The task is to find a crystal with a minimum optical phonon frequency of 136 cm⁻¹, within 4 cm⁻¹, among 11 crystals of space group Imm2. The minimum optical phonon frequency of each candidate is computed separately with r2SCAN in the unnamed plane-wave code. The volume per atom of each candidate is known from earlier calculations and is listed below.

| candidate | volume per atom (Å³) |
|---|---|
| GaIn2N3 | 14.1 |
| Al5AsP4 | 21.0 |
| Cd2HgS3 | 25.6 |
| Al2Ga2InAs5 | 23.9 |
| In2AuSb3 | 33.1 |
| Al2Ga3N5 | 11.0 |
| Mg2Zn2CdS5 | 21.9 |
| Ge5Sn | 24.7 |
| MgCdHg3Se5 | 28.7 |
| TaVN2 | 9.7 |
| Ga3Sb2P | 25.7 |

The choice is guided by a trend seen in earlier results for crystals of space group Imm2: a larger volume per atom mostly comes with a lower minimum optical phonon frequency. The first candidate is Ga3Sb2P. Its minimum optical phonon frequency comes out as 60 cm⁻¹. This is too low, so a crystal with a smaller volume per atom is tried next: Al5AsP4, whose volume per atom is 21.0 Å³. It gives 96 cm⁻¹. From the last two results, a linear estimate gives a volume per atom of roughly 15.8 Å³. Among the candidates left, GaIn2N3 is nearest with 14.1 Å³. The result is 108 cm⁻¹. The result falls short of the target. We therefore choose Al2Ga3N5, whose volume per atom is smaller (11.0 Å³), and obtain 137 cm⁻¹. The result meets the target of 136 cm⁻¹, so this is the crystal that was looked for.